The aim is to find, among 15 crystals that contain neodymium, one with a volume per atom of 30.03 Å³ (tolerance 0.60 Å³). Each candidate is calculated in turn with PBE+U in VASP. The mean atomic mass of each candidate is already known:

<table>
<tr><th>candidate</th><th>structure</th><th>mean atomic mass (u)</th></tr>
<tr><td>NdEuCo17</td><td>R3m</td><td>68.32</td></tr>
<tr><td>Nd2EuPd5Sn5</td><td>C2/m</td><td>120.47</td></tr>
<tr><td>KNdVO4</td><td>Pbcm</td><td>42.61</td></tr>
<tr><td>Ca2NdFe3O7</td><td>Pmm2</td><td>38.76</td></tr>
<tr><td>NdEuNi12P7</td><td>P-6</td><td>57.97</td></tr>
<tr><td>BaNd2Mn2O7</td><td>I4/mmm</td><td>53.97</td></tr>
<tr><td>CaNdMn2O6</td><td>Pmn2_1</td><td>39.02</td></tr>
<tr><td>Nd3Eu2Ge3C</td><td>P6_3/mcm</td><td>107.39</td></tr>
<tr><td>Sr4NdMn5O15</td><td>C2/m</td><td>40.38</td></tr>
<tr><td>SrNdCoO4</td><td>Cmcm</td><td>50.68</td></tr>
<tr><td>NdGdNi12P7</td><td>P-6</td><td>58.22</td></tr>
<tr><td>NdMn5Cu2O12</td><td>Immm</td><td>36.90</td></tr>
<tr><td>LiNdNi6O8</td><td>Pmm2</td><td>39.46</td></tr>
<tr><td>Nd2Gd3Sb3</td><td>P6_3/mcm</td><td>140.69</td></tr>
<tr><td>NdVPb2O6</td><td>C2/c</td><td>70.56</td></tr>
</table>

Previous results for crystals that contain neodymium say that a higher mean atomic mass mostly means a larger volume per atom, at least within this group. The search relies on that.

I started with NdGdNi12P7. Result: 12.62 Å³.

Too low. Moving to a higher mean atomic mass, I ran Nd2Gd3Sb3 (mean atomic mass 140.69 u) and got 29.67 Å³.

This crystal meets the target within the tolerance. Total: two runs.